Solution: picking one of the crystals of three elements with a set volume per atom

The task is to find, among 11 crystals of three elements, one with a volume per atom of 16.8 Å³ within 0.7 Å³. Each candidate is calculated in turn with SevenNet-l3i5 in SevenNet.

Known in advance is the mean atomic mass of every candidate:

| candidate | structure | mean atomic mass (u) |
|---|---|---|
| Hf4CrN5 | I4/m | 84 |
| NbMoN2 | P-6m2 | 54 |
| HfVMo2 | P2/m | 105 |
| CdSiP2 | P-4m2 | 51 |
| Ta2CrN3 | Immm | 76 |
| LiCoO2 | R-3m | 24 |
| HfSn3O8 | Pm | 55 |
| FeCoNi | P3m1 | 58 |
| GaAuTe2 | I4_1/amd | 130 |
| Si3GeO8 | Pmmm | 24 |
| Ba2PCl | R-3m | 85 |

Since earlier results for crystals of three elements mostly pair a higher mean atomic mass with a larger volume per atom, this trend directs the search. The search begins with GaAuTe2, which gives 25.0 Å³. Since the value is too high, the search moves to a lower mean atomic mass. The choice is HfVMo2 (105 u), which gives 16.6 Å³. Match found. The search is complete after two runs.